I looked for the strain along [010] under uniaxial stress at which SiGe2SnO8 (Cmmm) has a minimum direct gap of 1.70 eV, allowing 0.01 eV either way, and used LDA in SIESTA 5.4.2 for every run. The structures used here had already been relaxed with r2SCAN. Runs can be done at -1.6, -0.8, 0, +0.8 and +1.6 % and at no other setting.

The search began at 0 %, with a result of 1.63 eV.

The result lies below the target, but one run says nothing about the direction, so I added a run at -0.8 %. That gave 1.66 eV.

A straight line through the last two runs reaches the target at about -1.87 %. The nearest setting available is -1.6 %, and it gave 1.70 eV.

Since this lies within the tolerance, no further runs were needed. The search took three runs in total.